Choice of the strain along [1-100] under uniaxial stress for a given uniaxial stress of HfSe2 (CdI2 type)

At which strain along [1-100] under uniaxial stress does the uniaxial stress of HfSe2 (CdI2 type) reach −0.8 GPa, within 0.2 GPa? We answer this with vdW-DF3-opt1 calculations in Quantum ESPRESSO. Only the settings -1.6, -0.8, +0.8 and +1.6 % can be used.

First run: +1.6 %, giving 1.8 GPa. The value so far is too high. Since more stretching needs more tensile stress, the next setting is +0.8 %. It gives 0.9 GPa. A straight line through the last two runs reaches the target at about −0.71 %. The nearest available setting is −0.8 %. It gives −0.9 GPa. That is close enough to −0.8 GPa. No further runs are needed.